One candidate at a time, the minimum direct gap of 9 crystals of space group P6_3/mmc is calculated with r2SCAN+rVV10 in VASP until one comes to 0.709 eV, within 0.020 eV. From earlier calculations, the mean nearest-neighbour distance values are as follows.

| candidate | mean nearest-neighbour distance (Å) |
|---|---|
| GaTe | 2.5482 |
| HfS2 | 2.5568 |
| WO2 | 2.0374 |
| WS2 | 2.4049 |
| ScN | 2.1451 |
| HfSe2 | 2.6860 |
| MoTe2 | 2.7241 |
| MoSe2 | 2.5305 |
| Na3As | 2.9272 |

In earlier results for crystals of space group P6_3/mmc, the minimum direct gap is mostly smaller when the mean nearest-neighbour distance is larger. This is used to choose the next candidate. First calculated: HfS2, at 1.225 eV. The result exceeds the target. Next is a crystal with a larger mean nearest-neighbour distance, Na3As (2.9272 Å), which gives 0.714 eV. This is the crystal that was looked for, after two runs.